**A search over the biaxial strain in the (11-20) plane for a target band gap of Al2Ga3InN6 (P3m1)**

At which biaxial strain in the (11-20) plane does Al2Ga3InN6 (P3m1) attain a band gap of 2.25 eV within 0.02 eV? I address this question with HSE06@PBE in GPAW. The geometries come from an earlier relaxation with PBEsol, not from the method used for the properties. Only the settings -1, 0, +1 and +2 % could be computed, so the answer has to be chosen from among them.

I begin at 0 %, where I find 2.20 eV.

The value lies below the target. With only one point I cannot tell the direction, so I try -1 % next and obtain 2.24 eV.

The result agrees with 2.25 eV within the tolerance, which concluded the search. In total I made two runs.